The task is to find the pressure at which BaS (rock salt) has a linear thermal expansion coefficient at 300 K of 10.9 ×10⁻⁶/K, to within 0.1 ×10⁻⁶/K. The answer is sought through PBEsol calculations in Quantum ESPRESSO. Calculations are available at the following settings only: 0, 0.5, 1 and 1.5 GPa.

A first run at 0 GPa gives 13.0 ×10⁻⁶/K. At the extreme setting used first, the value was too high. This leaves only the settings on one side to be tried. The run at 1 GPa gives 11.5 ×10⁻⁶/K. A linear estimate from the last two results places the target near 1.40 GPa. The closest setting that can be used is 1.5 GPa, which yields 10.8 ×10⁻⁶/K. That result lies within the tolerance, and the search is complete.

For reference, the runs are set out below in the order in which they were made.

| pressure (GPa) | linear thermal expansion at 300 K (×10⁻⁶/K) |
|---|---|
| 0 | 13.0 |
| 1 | 11.5 |
| 1.5 | 10.8 |